Crystals of space group C2 screened for a given formation energy

Among 11 crystals of space group C2, one with a formation energy of -2.148 eV/atom ± 0.090 eV/atom is to be found. PBE calculations in SIESTA are made for one candidate at a time. Values of volume per atom, known for each candidate from previous calculations, are summarised in the following table.

| candidate | volume per atom (Å³) |
|---|---|
| Ga4In4Sb3As3P2 | 28.469 |
| LaTa2AlO8 | 13.352 |
| Al2GaIn2Sb5 | 32.840 |
| CuAuSi4Sn4 | 21.679 |
| HfTi | 19.978 |
| Ti7CrCN3 | 12.580 |
| Li2AlInW4O16 | 11.325 |
| Zn2SnO3 | 14.629 |
| ZnSi2SnO7 | 11.747 |
| CuAuSn4Pb4 | 27.829 |
| HfCoNiSi2 | 13.568 |

The candidates were chosen with the help of a trend seen in earlier results for crystals of space group C2: where the volume per atom is larger, the formation energy is mostly higher as well. The search is started with CuAuSi4Sn4. Its formation energy is found to be 0.192 eV/atom. Since the value is too high, a smaller volume per atom is looked for. Li2AlInW4O16 (11.325 Å³) is chosen and gives -2.230 eV/atom. This crystal matches the target of -2.148 eV/atom within the tolerance and is taken as the result of the search.